**A worked example: biaxial strain in the (110) plane and the strain normal to the plane of BaSrHf2O6 (I-42m)**

For BaSrHf2O6 (I-42m), we look for the biaxial strain in the (110) plane that gives a strain normal to the plane of -0.58 % (within 0.10 %). Calculations with PBE in CP2K will tell us. Runs are possible at -2, -1, +1 and +2 %, and at no other setting.

First try: -1 %. This gives 0.56 %. We are too high at the moment. Recall that a crystal that is stretched in a plane usually gets thinner across it. This points us to +2 %, which gives -1.01 %. A linear estimate from the last two runs puts the target near +1.2 %. We take the closest setting we have, +1 %. The result is -0.52 %. This is within the tolerance, and the search ends. In total we made three runs.